We search for the pressure that brings the density of TiSnPb2O6 (P4/mmm) to 8.35 g/cm³ within 0.02 g/cm³, using PBE in SIESTA. The available runs cover 0, 3, 6 and 9 GPa and no settings in between.

The first run, at 3 GPa, gives 8.49 g/cm³.
The current result is too high, and pressure raises the density. The search therefore tries 0 GPa next and obtains 8.34 g/cm³.
This is close enough to 8.35 g/cm³ to meet the tolerance, so no further runs follow.
Interpolating the results gives about 0.20 GPa for exactly 8.35 g/cm³.